For ZrHfO4 (P4/mmm), the pressure is varied until the minimum direct gap equals 3.449 eV within 0.008 eV. Each run is a PBE calculation in CP2K. The accessible settings are limited to 0, 5, 10 and 15 GPa.

The search starts at 0 GPa, which gives 3.398 eV.

First run at an extreme setting: value too low. Remaining settings are all on one side. Next run: 10 GPa, result 3.505 eV.

The last two runs, joined by a straight line, give an estimate of about 4.8 GPa. The next run is at 5 GPa, the nearest setting available, and gives 3.454 eV.

This satisfies the tolerance, so no further runs are needed. Total: three runs.